Adjusting the pressure to obtain a chosen shortest interatomic distance for GaN (P4_2/mnm)

In this section I look for the pressure that brings the shortest interatomic distance of GaN (P4_2/mnm) to 1.907 Å, within 0.002 Å, with calculations done in the unnamed plane-wave code at the PBEsol level. Only the settings -2, -1, 0, 0.3, 0.7, 1.5, 3, 5, 7.5 and 10 GPa were available for the runs.

Starting at 0 GPa, the calculation returns 1.917 Å.

Physics gives a clear hint here: pressure usually brings the atoms closer together. With the value too high, the next setting to try was 3 GPa, and it produced 1.906 Å.

With 1.906 Å at 3 GPa, the target of 1.907 Å is met, and the search was completed in two runs.

From interpolation between the runs, the setting that gives exactly 1.907 Å is about 2.727 GPa.